Using UPET and PET-OMat-S, the density of 11 crystals of space group R-3m is calculated one candidate at a time until a value of 9.8 g/cm³ within 0.3 g/cm³ is found. For every candidate, the mean atomic mass is available in advance, as listed here.

```
candidate	mean atomic mass (u)
Si7Ge	33.7
Cu5Pt	85.5
YPt3B	137.0
Mg6AsP3	31.4
FeMo3	85.9
La4Se3	113.2
AuBiS2	117.5
Cu2SbBr	82.2
K4PbP2	60.8
LiBiS2	70.0
KLuS2	69.5
```

A trend is known from earlier results for crystals of space group R-3m: a higher mean atomic mass mostly goes with a higher density. It is applied here to guide the choice.

Calculation of the first candidate, Cu5Pt, yields 9.3 g/cm³.

A higher mean atomic mass is sought because the last value is too low. The candidate FeMo3 (85.9 u) is taken and gives 9.7 g/cm³.

This crystal is therefore the one sought, and the search ends after two runs.